To find the thickness of a film with (110) faces at which Cs2SnCl6 (Fm-3m) had a minimum direct gap of 4.031 eV, within 0.010 eV, a series of HSE06@PBE calculations was run in GPAW. The structures used here had previously been relaxed with PBEsol. The calculations were restricted to the settings 3.7, 7.3, 11 and 14.6 Å, and no other values were accessible.

A first run was made at 7.3 Å and gave 4.318 eV.

Too high a value had been obtained, and with only one run the direction was unclear. At 14.6 Å, the second run gave 4.037 eV.

This was within the tolerance, and the search ended there.